### Which of the crystals that contain tin comes closest to a target effective electron mass

Here the task is to pick, out of 15 crystals that contain tin, one whose effective electron mass is 0.370 mₑ, within 0.010 mₑ. Each candidate is run separately with PBEsol in VASP 6.6.1.

From earlier calculations, the band gap of each candidate is already known:

```
candidate     structure  band gap (eV)
SnTeO4             Cmmm           0.58
Lu2Sn2O7           C2/m           2.58
Zn2SiSnAs4          I-4           0.48
SnS2              Fd-3m           1.06
HfSnO3             P4mm           1.32
HfSn3O8            P2/m           1.56
Ga4SnSe7             Pc           1.65
LiInSn2O6          Pmm2           0.88
MgSc2SnO6          Imm2           1.54
CsLiSnN2          P-4m2           0.54
SnO2               Fddd           2.00
BaSrHfSnO6          I-4           4.01
SiSn5N8              Pm           0.49
SiSn        zinc blende           0.46
GeSn3F8              C2           3.19
```

Among crystals that contain tin, a larger band gap mostly goes with a larger effective electron mass, at least in earlier results. That is a useful guide here. The first candidate is SiSn5N8, and its effective electron mass comes out as 0.157 mₑ. Since the result is below the target, I picked SnO2, with a larger band gap of 2.00 eV, and got 0.368 mₑ. This crystal matches 0.370 mₑ within tolerance, which ends the search.